Using PBEsol in Quantum ESPRESSO, I looked for the pressure at which the band gap of LiZnN (half-Heusler) equals 1.15 eV to within 0.02 eV. I could only run the calculations at 0, 5, 10 and 15 GPa, so the answer has to come from those settings.

My first run, at 10 GPa, gives 1.02 eV. The value is below the target. With only one point I cannot yet tell the direction, so my second run is at 0 GPa, giving 0.72 eV. The linear estimate from the last two runs is about 14.3 GPa. The nearest setting I can use is 15 GPa, which gives 1.14 eV. That is close enough to the target of 1.15 eV, so the search ends after three runs.